**Using biaxial strain in the (0001) plane to steer MgSiAs2 (R-3m) toward a chosen volume per atom**

We look for the biaxial strain in the (0001) plane that brings the volume per atom of MgSiAs2 (R-3m) to 19.67 Å³, within 0.05 Å³, calculating each setting with PBE in GPAW 26.7.0. The settings available for the runs are 0, +1, +2 and +3 %, and no others.

The search opens with a run at +1 %, which gives 19.53 Å³. The current value is too low. From physics, stretching a crystal usually gives it more volume. That points us to +2 %, and the run gives 19.76 Å³. Neither +1 % nor +2 % gives a result within the tolerance, although the target of 19.67 Å³ lies between them and they are neighbours. The better of the two is +2 % with 19.76 Å³. A straight line through both results crosses the target near +1.6 %.